We want the lattice parameter c of NiRuSi2 (Pmn2_1) to come to 6.2066 Å, within 0.0050 Å, and ask which share of Si replaced by Al achieves this. The answer comes from MACE-MPA-0 calculations in MACE. We can carry out runs at 0, 6.25, 12.5 and 25 % and at no other settings.

At 25 %, the starting point, the result is 6.2832 Å.

Starting at an end of the range gave a value that was too high. That leaves a single direction to search in, and the next choice is 6.25 %. It yields 6.2075 Å. That is close enough to the target of 6.2066 Å, so we stop.